**Finding the biaxial strain in the (001) plane at which LaSb (rock salt) reaches a target strain normal to the plane**

We look for the biaxial strain in the (001) plane at which LaSb (rock salt) has a strain normal to the plane of 0.23 %. A difference of 0.05 % is allowed. The runs use PBE in VASP 6.6.1. Only a fixed set of settings can be used. These are -2, -1, +1 and +2 %.

We start at +2 %. The result is −0.47 %.

So far the result is too low. Because a crystal that is stretched in a plane usually gets thinner across it, the next setting is +1 %. It gives −0.24 %.

Fit a straight line to the last two points. It predicts the target at about −1.0 %. So we try −1 %, which gives 0.24 %.

The value matches 0.23 % within the tolerance, and no further run is needed.